Task: find the biaxial strain in the (0001) plane at which the volume per atom of Zr2Hf2C3N (R-3m) reaches 11.99 Å³, within 0.03 Å³. Calculations use PBE in SIESTA. Results can be obtained only for -3.6, -2.4, -1.2 and 0 %.

The first run is at 0 %. It gives 12.69 Å³. Current result: too high. From physics, stretching a crystal usually gives it more volume. So the search moves to -1.2 %. Result: 12.46 Å³.

The last two points, joined by a straight line, hit the target near -3.7 %. Next run: -3.6 %. Result: 12.01 Å³. The target was 11.99 Å³. This result is within the tolerance, so the search stops.

The table gives every run described above, in order of execution.

```
strain (%)	volume per atom (Å³)
0	12.69
-1.2	12.46
-3.6	12.01
```